Matching a wanted density within crystals of four elements: a computational search

Using SIESTA with vdW-DF-cx, we calculate the density of 11 crystals of four elements, one at a time, until one reaches 7.4 g/cm³ within 0.1 g/cm³. The candidates and their known mean atomic mass are as follows.

```
candidate     structure  mean atomic mass (u)
VInP2Br2          P-6m2                    65
NaNbSe2O7          Cmcm                    35
ZrTaSi2Ge2           C2                    79
TaWSe2S2          P-6m2                    98
Ba3CaPd2O6           C2                    63
Ba2BiSbS6          C2/m                    80
MgZn2Hg3O6         P3m1                    71
WMo2Te4Se2         P3m1                   116
TaRhWMo           F-43m                   141
TiTa2Mo2Se10       P3m1                    93
MoSnTeSe3          P3m1                    97
```

Among crystals of four elements, a higher mean atomic mass has mostly gone with a higher density in earlier results. We use this to pick candidates.

1. The first candidate is TaWSe2S2, with a density of 8.2 g/cm³.
2. To bring the value down, the search moves to a lower mean atomic mass and takes TiTa2Mo2Se10 (93 u), which gives 7.3 g/cm³.

This crystal is the one we were looking for, and the search ends here after two runs.